## Which of the crystals that contain oxygen has the wanted maximum zone-centre phonon frequency without LO shift

Which of 11 crystals that contain oxygen has a maximum zone-centre phonon frequency without LO shift of 2247 cm⁻¹, within 70 cm⁻¹? The maximum zone-centre phonon frequency without LO shift is calculated for one candidate at a time with rev-vdW-DF2 in VASP 6.6.1. For each candidate, the mean nearest-neighbour distance is known from earlier calculations. The values follow.

| candidate | structure | mean nearest-neighbour distance (Å) |
|---|---|---|
| AlGaO3 | R3m | 1.861 |
| MgSnO3 | R3m | 2.032 |
| Sn2H2O | C2/m | 2.003 |
| SnO | Pmn2_1 | 2.149 |
| MnH2O2 | P-3m1 | 1.223 |
| GeO2 | rutile | 1.910 |
| Al2CdSnO6 | P-3m1 | 1.926 |
| CuBiO2 | Pma2 | 1.987 |
| GePbO2 | P4/nmm | 2.178 |
| CdO | P4/nmm | 2.274 |
| Au2C2SN2O | Pm | 1.457 |

Within crystals that contain oxygen, the maximum zone-centre phonon frequency without LO shift is mostly lower where the mean nearest-neighbour distance is larger. Earlier results show this trend. It guides which candidate comes next.

Starting with AlGaO3 gives 716 cm⁻¹. The value falls short. Moving to a smaller mean nearest-neighbour distance, the next candidate is Au2C2SN2O (1.457 Å). It gives 2224 cm⁻¹. This crystal is the one sought. The search ends.